Calculations with rSCAN, run in GPAW, are made one candidate at a time to find which of 8 crystals of space group Fm-3m reaches an effective electron mass of 0.45 mₑ, within 0.01 mₑ.

Earlier calculations give the band gap for every candidate, as shown in the table.

```
candidate  band gap (eV)
Cs2TeBr6             2.2
Rb2TeBr6             2.1
Li3Sb                1.0
Li3P                 1.9
Li3As                1.6
Ba2MgTeO6            3.0
Ba2MgWO6             3.3
Na2TeBr6             2.0
```

Among crystals of space group Fm-3m, a larger band gap mostly goes with a larger effective electron mass, according to earlier results. The search uses this to choose the next candidate.

The first candidate is Na2TeBr6, and its effective electron mass comes out as 0.37 mₑ. The result lies below the target. The next candidate therefore has a larger band gap: Cs2TeBr6, at 2.2 eV, which gives 0.45 mₑ. The result is close enough to 0.45 mₑ, so this crystal is the one the search was looking for.